From a set of 11 crystals that contain platinum, a crystal with a minimum direct gap of 4.2 eV, within 0.1 eV, is to be found. For this, HSE06 calculations in VASP 6.6.1 are carried out on one candidate after another. The underlying structures are those obtained from an earlier relaxation with r2SCAN. For all candidates, the mean atomic mass is available beforehand, as listed below.

```
candidate,structure,mean atomic mass (u)
NbInPt,half-Heusler,134.3
TaGaPt,half-Heusler,148.6
PtSbAs,P2_13,130.6
Cs2PtH3F3,Fmm2,57.9
TiPt2SnS8,C2/m,67.8
K2PtC2,P-3m1,59.5
SrPtTeO6,P312,56.3
PtO,P4_2/mmc,105.5
TiPtSn2Se8,C2/m,92.7
TaAlPt,half-Heusler,134.3
Ba3PtO4,I4/mmm,83.9
```

Earlier results show a trend for crystals that contain platinum: those with a higher mean atomic mass mostly have a smaller minimum direct gap. Candidates are chosen with this in mind.

The first candidate is TaGaPt, with a calculated minimum direct gap of 1.6 eV. To bring the result up, a candidate with a lower mean atomic mass is needed. The next calculation is for Ba3PtO4, with a mean atomic mass of 83.9 u, and gives 3.2 eV. Because the result lies below the target, the choice falls on a crystal with a lower mean atomic mass, namely Cs2PtH3F3 (57.9 u). The calculated value is 4.2 eV. This satisfies the tolerance, so the crystal is the one sought. The search required three runs in total.